The target was a Fermi velocity of 3.60 ×10⁵ m/s, with a tolerance of 0.10 ×10⁵ m/s, and the candidates were 10 crystals that contain chromium. Each run used r2SCAN+rVV10 in VASP 6.6.1 and covered a single candidate. All crystal structures had been relaxed beforehand with PBE.

We already had the mean atomic mass for all candidates, as shown in the table.

| candidate | mean atomic mass (u) |
|---|---|
| Cr2BiP (P-6m2) | 86 |
| Cr2AsP (P-6m2) | 52 |
| TaCrC2 (P-6m2) | 64 |
| CrWSiN (Pmm2) | 69 |
| Cr2SbP (P-6m2) | 64 |
| MnCrSb2 (P-3m1) | 88 |
| TiCrN2 (P3m1) | 32 |
| CrSb (NiAs type) | 87 |
| MnCrBi2 (P-3m1) | 131 |
| CrTe (rock salt) | 90 |

For crystals that contain chromium, earlier results indicated that a higher mean atomic mass mostly went with a higher Fermi velocity. We used this to choose among the candidates. The first candidate was Cr2AsP, whose Fermi velocity came out as 4.50 ×10⁵ m/s. Being too high, the result led to the choice of TiCrN2, a crystal with a lower mean atomic mass of 32 u, which yielded 3.55 ×10⁵ m/s. The value was close enough to 3.60 ×10⁵ m/s, and the search stopped with this crystal.